For Sc2AlInN4 (R-3m), the strain along [0001] under uniaxial stress giving a volume per atom of 10.862 Å³, with a tolerance of 0.010 Å³, was searched for. The calculations were carried out at the PBEsol level using Quantum ESPRESSO. For this search, computations are limited to the settings -2, -1, 0, +1 and +2 %.

Initially, 0 % was used, and 10.794 Å³ was obtained.
A value that is too low has been obtained up to this point. Since stretching a crystal usually gives it more volume, the setting +2 % is selected next, and the result is 10.931 Å³.
A straight line through the last two runs reaches the target at about +1.0 %. The nearest available setting, +1 %, was used next and gave 10.862 Å³.
The tolerance is met, and the search is concluded with three runs in total.